To find the biaxial strain in the (001) plane that brings the mean nearest-neighbour distance of LaNbSe4 (I4_1/a) to 2.504 Å (within 0.001 Å), I ran a series of PET-MAD-S 1.6 calculations with UPET 0.3.1. The choice is limited to -3, -2, -1 and 0 %, so any answer has to be one of those.

I started at 0 %, which gives 2.524 Å.

At this point the result is too high. The physics helps here: stretching a crystal usually moves its atoms apart. So -2 % is the sensible next step, and it returns 2.510 Å.

A straight line through the last two runs reaches the target at about -2.9 %. The nearest available setting is -3 %, which gives 2.504 Å.

That is within the tolerance, so the search stops here.